Setting the Grüneisen parameter of Ag (fcc) by varying the pressure

Using VASP 6.6.1 with PBEsol, runs at several settings were made to find the pressure at which the Grüneisen parameter of Ag (fcc) is 2.36, within 0.01. Only the settings 0, 3, 6 and 9 GPa were available for the runs.

The first run, at 0 GPa, gives 2.45. Run one used an end setting and came out too high. That leaves settings on one side only. Next is 6 GPa, which gives 2.29. A straight line through the last two runs reaches the target at about 3.4 GPa, so the next run was made at the nearest available setting, 3 GPa, which gives 2.36. Since this result lies within the tolerance, the search was complete after three runs.